At which biaxial strain in the (001) plane does the density of Sc2GeTe2Se2 (Imm2) come to 5.78 g/cm³ within 0.02 g/cm³? This was determined from a series of LDA calculations performed with GPAW. Runs are available at -3, -2, -1 and 0 % and at no other settings.

The initial setting of 0 % results in 5.56 g/cm³. The current value is too low. As stretching a crystal usually lowers its density, the appropriate next setting is -2 %, and this yields 5.77 g/cm³. As this falls within the tolerance, the search stops, having taken two runs in total.